Which of the films that contain titanium meets a set electron affinity

Among 10 films that contain titanium, one with an electron affinity of 4.386 eV, within 0.060 eV, was sought. Candidates were calculated one after another with LDA in CP2K. For reference, the candidates' band gaps from earlier calculations were as follows.

<table>
<tr><th>candidate</th><th>crystal structure</th><th>film</th><th>band gap (eV)</th></tr>
<tr><td>Ti2SO3(001)</td><td>–</td><td>9 Å, S at the surface</td><td>1.85</td></tr>
<tr><td>TiSnO4(010)</td><td>Cmmm</td><td>13.3 Å</td><td>1.85</td></tr>
<tr><td>TiSnS4(110)</td><td>–</td><td>8 Å, S at the surface</td><td>0.55</td></tr>
<tr><td>KLaTi2O6(100)</td><td>I-42m</td><td>5.5 Å</td><td>3.11</td></tr>
<tr><td>Ti3Sn3Se2S10(110)</td><td>–</td><td>8 Å, Se at the surface</td><td>0.51</td></tr>
<tr><td>ZrTiO4(001)</td><td>P2/c</td><td>10.3 Å</td><td>2.21</td></tr>
<tr><td>Ti3SO5(001)</td><td>–</td><td>14 Å, S at the surface</td><td>1.74</td></tr>
<tr><td>TiO2(001)</td><td>rutile</td><td>5.8 Å</td><td>2.67</td></tr>
<tr><td>TiSiO4(100)</td><td>Cmmm</td><td>6.3 Å</td><td>3.20</td></tr>
<tr><td>Ti2SeO3(101)</td><td>–</td><td>10 Å, Se at the surface</td><td>0.85</td></tr>
</table>

Among films that contain titanium, a larger band gap had mostly gone with a smaller electron affinity in earlier results. The search used this as a guide, within films that contain titanium only. First, Ti2SO3(001) was calculated. Its electron affinity came out as 5.332 eV. Since the value exceeded the target, TiO2(001) was chosen for its larger band gap of 2.67 eV. Its result was 4.378 eV. The match was found here, after two runs.